In this section, 10 crystals of four elements were searched for one with a formation energy of −0.850 eV/atom to within 0.060 eV/atom. The runs were made one after another with PBEsol in Quantum ESPRESSO. Before the search, the mean atomic mass of every candidate was available. These values are listed in the table that follows.

```
candidate    structure  mean atomic mass (u)
InSbAsP           Pmm2                 85.62
CaFe2S2O          Pmmn                 38.65
Ca3MnReSe7        I4mm                 76.18
NbInPb2O6       P4/mmm                 71.81
MgZn3Ge2O8        R-3m                 35.26
GaIn4As2P3        Imm2                 77.18
Ba2Zr2Pd3O8     I4/mmm                 60.29
Mg2Zn3HgO6          C2                 45.11
Ba2Sc2As2C       P-6m2                 75.20
Zr4Nb2C3N3        P3m1                 52.40
```

Among crystals of four elements, a higher mean atomic mass had mostly gone with a higher formation energy in earlier results. The choice of candidates followed this trend.

1. The search began with InSbAsP, which gave −0.001 eV/atom.
2. The result exceeded the target, and a candidate with a lower mean atomic mass was chosen, Ba2Zr2Pd3O8 at 60.29 u. This gave −1.662 eV/atom.
3. A straight line through the two most recent results met the target at a mean atomic mass of about 72.67 u. Since NbInPb2O6 came nearest with 71.81 u, it was taken next and gave −1.792 eV/atom.
4. Contrary to the rule of thumb, NbInPb2O6 gave a value further from the target. The mean atomic mass was thus not the only factor, and the search continued. Since the result was too low, the search moved to Ca3MnReSe7, a crystal with a higher mean atomic mass of 76.18 u. Its value was −0.823 eV/atom.

It was thus the crystal that had been looked for, with a result matching the target of −0.850 eV/atom.